### Finding the biaxial strain in the (010) plane that gives Zn4S3O (Cm) a chosen band gap

We want the band gap of Zn4S3O (Cm) to come to 1.990 eV, give or take 0.020 eV, by changing the biaxial strain in the (010) plane. Each run is a calculation with HSE06@PBE in GPAW 26.7.0. These calculations start from structures that had already been relaxed with PBEsol. Only the following settings are available for runs: -2.4, -1.2, 0, +1.2 and +2.4 %.

A first calculation at +2.4 % yields 1.572 eV. An initial calculation at the limit of the range gave a value below the target. Only settings in one direction are therefore left, and +1.2 % follows with 1.738 eV. The last step went the right way but not far enough, so we go further, to 0 %. This gives 1.874 eV. If the value changes linearly, the target lies at about -1.0 %. So we take -1.2 %, the nearest setting, and find 1.917 eV. A straight line through the last two runs reaches the target at about -3.2 %. The nearest available setting is -2.4 %, which gives 1.977 eV. This result is close enough to the target of 1.990 eV, and we stop here after five runs.